### Finding the strain along [010] under uniaxial stress at which Ta3CN2 (Amm2) reaches a given volume per atom

Using PBEsol in VASP, we search for the strain along [010] under uniaxial stress at which the volume per atom of Ta3CN2 (Amm2) lies within 0.01 Å³ of 11.49 Å³. We are restricted to the settings 0, +0.75, +1.5 and +2.25 %, and no other runs can be performed.

Starting at +2.25 %, we find 11.61 Å³. At this stage the value is too high. It is known that stretching a crystal usually gives it more volume, and so the setting +1.5 % should bring the value closer to the target. The run gives 11.57 Å³.

Drawing a straight line through the last two results, we expect the target near 0.00 %. We therefore run at 0 %, the closest setting available, and obtain 11.49 Å³. This meets the target: at 0 % the value is 11.49 Å³, after three runs in all.